This search looked for the pressure that brought the lattice parameter a of GaIn3Te4 (I422) to 8.40 Å, with a tolerance of 0.01 Å, using MACE-MPA-0 in MACE 0.3.16. Calculations could be carried out only at 0, 0.5, 1 and 1.5 GPa.

The first run, at 0 GPa, gave 8.47 Å.

Because pressure usually shortens the lattice parameters, a result that was too high indicated which side to search next. The workflow ran 1 GPa and obtained 8.33 Å.

A straight line through the last two runs reached the target at about 0.50 GPa. The nearest setting available was 0.5 GPa, which gave 8.40 Å.

This met the tolerance, and no further runs were needed. In total, three runs were made.